### A crystal with a prescribed electron affinity from among films with (10-10) faces that contain nitrogen

Which of 10 films with (10-10) faces that contain nitrogen reaches an electron affinity of 2.6 eV, within 0.1 eV? To answer this, I computed the electron affinity of one candidate at a time with HSE06@PBE in GPAW. Before these calculations, I had relaxed all structures with PBE. Table 1 lists the band gap of each candidate, taken from earlier calculations.

```
candidate          crystal structure                     film  band gap (eV)
AlGa2In3N6(10-10)               P31m                   10.1 Å            1.7
BN(10-10)                   wurtzite                   11.1 Å            5.3
AlGa5N6(10-10)                  P31m                   14.4 Å            3.2
Al5InN6(10-10)                  P31m                    4.8 Å            2.8
In2AsN(10-10)                      –    8 Å, N at the surface            0.6
AlN(10-10)                  P6_3/mmc                   14.3 Å            2.9
Al5GaN6(10-10)                  P31m                   14.1 Å            4.2
Ga3InN4(10-10)                     –  11 Å, In at the surface            1.4
GaN(10-10)                  wurtzite                   13.9 Å            2.7
AlIn5N6(10-10)                  P31m                    5.3 Å            1.2
```

I chose candidates using a trend seen in earlier results for films with (10-10) faces that contain nitrogen: those with a larger band gap mostly have a smaller electron affinity.

I began with AlGa5N6(10-10) and found an electron affinity of 3.6 eV. The value exceeds the target. I therefore chose a candidate with a larger band gap, namely BN(10-10) (5.3 eV), and obtained 2.0 eV. Drawing a straight line through the two most recent points, I expect the target at a band gap of roughly 4.5 eV. I therefore calculated Al5GaN6(10-10), whose band gap of 4.2 eV is the closest left, and obtained 2.6 eV. This matches the target of 2.6 eV within the tolerance, so the search ended here after three runs.